Progress on screening crystals of space group P-4m2 by minimum optical phonon frequency

The task is to pick out, from 10 crystals of space group P-4m2, one with a minimum optical phonon frequency of 35.3 cm⁻¹ within 3.0 cm⁻¹. The candidates are calculated singly with GFN1-xTB in tblite. We already have the volume per atom for all candidates from earlier work, as follows.

| candidate | volume per atom (Å³) |
|---|---|
| GeSnC14 | 7.3 |
| Si14GeSn | 22.6 |
| SiGeSn2 | 27.9 |
| GaIn3P4 | 25.3 |
| Al2GaInP4 | 22.7 |
| In4AsP3 | 26.9 |
| HfTi3S8 | 17.8 |
| AlIn5P6 | 25.6 |
| Si3Ge | 22.6 |
| AlGa7As8 | 23.8 |

In earlier results for crystals of space group P-4m2, those with a larger volume per atom have tended to show a lower minimum optical phonon frequency, and we use that to choose the next candidate.

First up is Al2GaInP4, with a minimum optical phonon frequency of 59.9 cm⁻¹. The value is too high, so we went for AlIn5P6, which has a larger volume per atom of 25.6 Å³. It gives 43.2 cm⁻¹. From the last two points, a straight line suggests a volume per atom of about 27.0 Å³. We picked In4AsP3, the closest remaining candidate at 26.9 Å³, and got 34.1 cm⁻¹. This is the one we were looking for, found after three runs.